The search varies the share of Te replaced by Se until the band gap of HfTeS (single layer) matches 0.31 eV within 0.04 eV, using revTPSS in VASP. The geometries rest on a prior relaxation with PBE, a different method from the one used for the values. Only the settings 0, 33.3, 66.7 and 100 % are available for this search.

The search begins at 100 %, which yields 0.88 eV. The first result, from a setting at the end of the range, lies above the target. The remaining settings all lie on one side, and the search picks 33.3 % from them. This run returns 0.30 eV. This result is close enough to 0.31 eV, and the search ends after two runs.